Which pressure gives ZnS (zinc blende) a mean nearest-neighbour distance of 2.306 Å? A result within 0.002 Å counts as a hit. Runs are made with PBEsol in VASP 6.6.1. Only a fixed set of settings is available. These are 0, 1.5, 3 and 6 GPa.

We begin with 0 GPa. This gives 2.320 Å.
So far the result is too high. Since pressure usually brings the atoms closer together, we move to 1.5 GPa. The result is 2.307 Å.
The tolerance is met. The search took two runs in total.